Searching crystals of three elements for a target effective electron mass

For 12 crystals of three elements, the question is which one has an effective electron mass of 0.25 mₑ, give or take 0.03 mₑ. The effective electron mass of each candidate is calculated in turn with PBE in VASP. Listed below is the band gap of the candidates, as found in earlier calculations.

```
candidate	structure	band gap (eV)
Ga7AsP6	R3m	1.15
NbAu3Se4	P-43m	0.41
NbInC2	P6_3mc	0.49
MgCO3	R-3c	4.97
Hf3SnO8	P4/mmm	1.64
MgSbF5	P2_1/c	4.21
Nb2Pb2O7	Fd-3m	1.08
Cd2As3I	C2/c	0.71
InNO4	P3_221	1.50
Ba3Se2S	P-6m2	2.07
Hf2GeO6	C222	4.35
TaSbO5	Pm	1.04
```

Among crystals of three elements, a larger band gap has mostly gone with a larger effective electron mass in earlier results, and the search uses this as a guide. A first calculation for Ba3Se2S yields an effective electron mass of 0.62 mₑ. Too high. The search turns to NbAu3Se4, whose band gap of 0.41 eV is smaller, and finds 0.20 mₑ. By a linear estimate from the last two results, the target corresponds to a band gap of about 0.61 eV. Among those left, Cd2As3I is nearest with 0.71 eV. It gives 0.26 mₑ. Here the search is complete. This is the crystal that matches 0.25 mₑ.